The aim is to identify, among 15 crystals that contain gallium, one with a formation energy of -0.94 eV/atom within 0.07 eV/atom. The candidates are calculated one after the other with PBEsol in SIESTA. The volume per atom of each candidate is known from earlier calculations and is listed in the table below.

```
candidate,structure,volume per atom (Å³)
YAl2Ga4InN8,Cm,12.461
Ga2O3,R-3c,9.875
GaMo4Se8,F-43m,20.184
GaIn2SbAs2,I-4m2,28.873
Ga2AsN,R3m,17.021
ScAl4Ga2InP8,Pm,21.813
LiGaSe2,I-42d,23.408
Ta2GaC,P6_3/mmc,14.041
AlGaIn2AsN3,Cm,15.651
Al2GaP3,I-4m2,20.648
ScAlGa2P4,I2_12_12_1,21.766
GaIn4Bi3As2,I-4m2,32.937
InGaZnO4,R3m,11.840
AlGaIn2Sb3As,Cm,30.381
Ga2AgAuS4,P222_1,21.261
```

For crystals that contain gallium, a larger volume per atom has mostly been found to go with a higher formation energy in earlier results, and the choice of the next candidate is guided accordingly. For the first candidate, AlGaIn2Sb3As, the calculation gives -0.12 eV/atom. The value is too high. The next candidate is therefore GaMo4Se8, whose volume per atom is smaller, at 20.184 Å³, and for which -0.62 eV/atom is obtained. From a straight line through the two most recent results, a volume per atom of about 13.658 Å³ is expected to meet the target. The next candidate is Ta2GaC, whose volume per atom of 14.041 Å³ comes closest, and the result is -0.60 eV/atom. The result obtained for Ta2GaC does not follow the expected trend and moves away from the target. Hence the volume per atom is not all that counts, and additional candidates are calculated. A crystal with a smaller volume per atom is needed because the last value is too high. The choice falls on Ga2O3 (volume per atom 9.875 Å³), which gives -1.93 eV/atom. A straight line through the last two points meets the target at a volume per atom of about 12.976 Å³. The candidate nearest to this among those left is YAl2Ga4InN8 (12.461 Å³), which gives -0.95 eV/atom. Since this value lies within the tolerance, the crystal is identified as the one that was sought, five runs having been made in all.